Which of 11 crystals of space group P4/nmm has a basal-plane product of resistivity and mean free path of 4.10 ×10⁻¹⁶ Ω m², within 0.40 ×10⁻¹⁶ Ω m²? To find out, I calculated the basal-plane product of resistivity and mean free path with r2SCAN in the unnamed code for one candidate after another. For reference, this table shows the volume per atom of each candidate from earlier calculations.

| candidate | volume per atom (Å³) |
|---|---|
| NaAlSi | 20.622 |
| InCu2 | 15.496 |
| AlAgSi | 17.559 |
| HfTaSi | 17.704 |
| RuMoN | 11.426 |
| ZrGeSb | 21.189 |
| ScHfAl | 22.020 |
| MgAu | 18.381 |
| PtRh | 14.518 |
| TaVSi | 15.453 |
| VAu | 15.482 |

Among crystals of space group P4/nmm, the earlier calculations mostly pair a larger volume per atom with a larger basal-plane product of resistivity and mean free path. I applied this rule only to crystals of space group P4/nmm when choosing the next candidate.

First I calculated HfTaSi and got 13.56 ×10⁻¹⁶ Ω m².

The value lies above the target, so I went on to InCu2, whose volume per atom is smaller (15.496 Å³). It gave 6.60 ×10⁻¹⁶ Ω m².

The last two results place the target at a volume per atom of about 14.703 Å³ on a straight line. Nearest among the remaining crystals is PtRh (14.518 Å³), which gave 4.12 ×10⁻¹⁶ Ω m².

This crystal is the one I was looking for, so the search ends here.